Target formation energy among crystals of space group Pmc2_1

Search over 10 crystals of space group Pmc2_1 for a formation energy of -0.3634 eV/atom within 0.0400 eV/atom. Method: rev-vdW-DF2 in CP2K 2026.2, one candidate per run. Each candidate's mean atomic mass is known beforehand and given below.

| candidate | mean atomic mass (u) |
|---|---|
| TaNbAg2S6 | 68 |
| WMoTe3S | 116 |
| Li2TaNbS6 | 48 |
| Cs2Sn2Br5Cl | 94 |
| Ge2TeSe | 88 |
| TaNbAu2S6 | 86 |
| NbPt2Si3 | 95 |
| Sn2TeSe | 111 |
| Mo2SeS3 | 61 |
| Pb2TeSe | 155 |

In earlier results for crystals of space group Pmc2_1, mean atomic masses and formation energies mostly rise together, a higher mean atomic mass going with a higher formation energy. This guides the choice. The first candidate is Mo2SeS3, with a formation energy of -0.9413 eV/atom. The result is too low. NbPt2Si3, with the higher mean atomic mass of 95 u, follows and gives -0.6406 eV/atom. A straight line through the last two results puts the target at a mean atomic mass of about 126 u. Nearest among those left is WMoTe3S (116 u), which gives -0.3281 eV/atom. The result meets -0.3634 eV/atom within the tolerance, and this crystal is the one looked for.